Screening crystals of space group P2_1/m for a given minimum direct gap

Which of 9 crystals of space group P2_1/m has a minimum direct gap of 2.33 eV, within 0.10 eV? I calculate the minimum direct gap one candidate at a time with WC in GPAW 26.7.0. All calculations start from structures relaxed with r2SCAN. For guidance, here is the mean atomic mass of each candidate, known beforehand.

```
candidate  mean atomic mass (u)
HfSi2N4                    41.5
TaVO5                      44.6
Si2PbN4                    45.6
Na2ScPCO7                  20.5
Si2SnN4                    33.0
Si2GeN4                    26.4
CsPH2O4                    28.7
PbTeO3                     76.6
ZrSi2N4                    29.1
```

Earlier results for crystals of space group P2_1/m show that those with a higher mean atomic mass mostly have a smaller minimum direct gap. I use this to guide the choice.

The first candidate is TaVO5, and its minimum direct gap comes out as 1.62 eV.

Below the target, so the next candidate should have a lower mean atomic mass. Si2SnN4, at 33.0 u, gives 2.32 eV.

This is the crystal I was looking for, so the search ends here.